Among 12 crystals of space group R3m, which one reaches a longitudinal speed of sound of 2.953 km/s, within 0.100 km/s? Candidates are calculated one by one with PET-OMAD-S in UPET 0.3.1. The table below lists the volume per atom of each candidate, as known from earlier calculations.

```
candidate    volume per atom (Å³)
HfTiC                       14.53
Si3Ge11                     22.08
Al5SbAs4                    24.06
InAuTe2                     32.92
Ga5Sb4As                    27.33
Al5B2P7                     17.86
Ta3Al2Si2C3                 12.71
GePb4TeSe4                  27.91
Al7SbAs5P                   23.32
CdSnBiP                     30.63
Al5In2P7                    21.79
Ge9Sn                       23.95
```

For crystals of space group R3m, earlier results suggest that a larger volume per atom usually comes with a lower longitudinal speed of sound, so the choice follows that trend.

I began with Al5In2P7 and got a longitudinal speed of sound of 6.311 km/s. Since the result is above the target, I picked InAuTe2, with a larger volume per atom of 32.92 Å³, and got 2.947 km/s. It falls within the tolerance, so the crystal has been found.